Goal: a lattice parameter c of 5.0126 Å (within 0.0200 Å) for AlN (wurtzite), reached by changing the share of Al replaced by Ga. Calculations were done with PBEsol in VASP 6.6.1. Only the settings 0, 33.3, 66.7, 83.3 and 100 % were available for the runs.

The search began at 100 %. The result was 5.1837 Å. After the first run at the end of the range gave too high a value, the only settings left were on one side of it. We ran 66.7 % next. The result was 5.1266 Å. Following a straight line through the last two points, the target should be reached near 0 %. We used 0 %, the nearest available setting, and obtained 4.9836 Å. With the target between the runs at 0 % and 66.7 %, we chose 33.3 % from the range between them. The result was 5.0620 Å. Results for 0 % and 33.3 %, two neighbouring settings, enclosed the target of 5.0126 Å. Both lay outside the tolerance, so the search stopped without a match. Of the two, 0 % was closer with 4.9836 Å, and a linear estimate put the target at about 12 %.